The aim is to establish the strain along [100] under uniaxial stress for which the mean nearest-neighbour distance of W2Mo2Te5S3 (Pm) lies within 0.0007 Å of 2.5690 Å. To this end, runs at several settings were made with optB88-vdW in CP2K. Calculations can be performed only at the following settings: -1.5, -0.75, 0, +0.75 and +1.5 %.

Starting at -1.5 %, one obtains 2.5535 Å. At this stage the result is too low. It is known that stretching a crystal usually moves its atoms apart, and the search therefore moves to -0.75 %, where the value is 2.5583 Å. According to a straight line through the last two points, the target lies at about +0.92 %. Of the available settings, +0.75 % is nearest. It yields 2.5676 Å. Although the change moved toward the target, it fell short, so the search proceeds further, to +1.5 %. The result there is 2.5713 Å. The target of 2.5690 Å lies between the results for the neighbouring settings +0.75 % and +1.5 %, but neither result is within the tolerance. The closer of the two is +0.75 %, with 2.5676 Å. A straight line between the two results reaches the target at about +1.03 %.